# Crystals of space group R-3m screened by density

PBEsol calculations in VASP, done one candidate at a time, are used to find which of 15 crystals of space group R-3m has a density within 0.200 g/cm³ of 7.311 g/cm³. The table gives the known mean atomic mass of every candidate.

```
candidate,mean atomic mass (u)
VMn3Ag2O8,40.0
Li4AlAgPt2,69.1
LiDySe2,81.8
Zr3NbC4,51.8
Sc2GaInN4,41.3
LiCoO2,24.5
Ni2PI,68.8
Al2AsCNO,28.5
NbInS4,56.0
Ti2C,35.9
AlIn,70.9
Hf4MoN5,88.0
CuBiS2,84.2
SrEu2P2O8,44.7
Pb3P2O8,62.4
```

We can use a trend from earlier results for crystals of space group R-3m: those with a higher mean atomic mass mostly show a higher density.

1. VMn3Ag2O8 is the first candidate. Its result is 6.060 g/cm³.
2. Because the last result is too low, the next choice is Zr3NbC4, a crystal with a higher mean atomic mass (51.8 u). It gives 7.019 g/cm³.
3. We next take NbInS4, whose mean atomic mass of 56.0 u is closest to the linear estimate of 55.4 u from the last two results. It gives 4.700 g/cm³.
4. The result for NbInS4 moved away from the target, against the rule of thumb, so the mean atomic mass is not the only factor. We continue the search. Since the result is below the target, the next candidate should have a higher mean atomic mass. We choose CuBiS2 (84.2 u), which gives 7.333 g/cm³.

This crystal meets the target within the tolerance, and no further candidates need to be checked.